### Matching a required density within a set of crystals that contain scandium

Among 12 crystals that contain scandium, a crystal with a density of 4.835 g/cm³, within 0.090 g/cm³, was sought. Candidates were calculated one after another using LDA in Quantum ESPRESSO. The table below gives the known mean atomic mass of each candidate.

| candidate | structure | mean atomic mass (u) |
|---|---|---|
| LaSc3As4 | Pm-3m | 71.7 |
| ScCoTeSe | P3m1 | 77.6 |
| ScBO3 | R-3c | 20.8 |
| ScInN2 | Pmmn | 46.9 |
| ScAlIn2N4 | Cmmm | 44.7 |
| Sc2CuRu | P4/mmm | 63.6 |
| Sc2NiPd | Heusler | 63.8 |
| CsSc3Au2Te6 | C2/m | 118.9 |
| Y2ScAlN4 | R-3m | 38.2 |
| ScNi | CsCl type | 51.8 |
| La2ScNb | Pmm2 | 103.9 |
| Y2ScInN4 | R3m | 49.2 |

In earlier results for crystals that contain scandium, a higher density was mostly found where the mean atomic mass was higher. This trend guided the search.

The first calculation, for ScInN2, gave 6.763 g/cm³. To bring the value down toward the target, ScBO3 was taken next for its lower mean atomic mass of 20.8 u. The result was 3.571 g/cm³. The last two results, joined by a straight line, suggested a mean atomic mass of about 31.1 u. The next run was therefore for Y2ScAlN4, at 38.2 u, and gave 5.410 g/cm³. The search ended without a match. Based on the results so far and the rule that guided the search, the wanted crystal was expected to have a mean atomic mass between 20.8 u and 38.2 u, but none of the untried candidates fell in that range. The closest result was that of Y2ScAlN4, at 5.410 g/cm³.